# Search over thickness of a film with (10-11) faces for a target mean nearest-neighbour distance of Sb (R-3m)

The aim was to find the thickness of a film with (10-11) faces that brings the mean nearest-neighbour distance of Sb (R-3m) to 2.9702 Å, within 0.0005 Å. I calculated it with PBE in VASP 6.6.1. The answer has to come from runs at 7.2, 10.8, 14.4 and 18 Å, as I cannot run at any other setting.

At 14.4 Å, the first run gives 2.9630 Å.

This is below the target. To learn which way to go, I made a second run at 7.2 Å and obtained 2.9704 Å.

This is within the tolerance, so I ended the search here.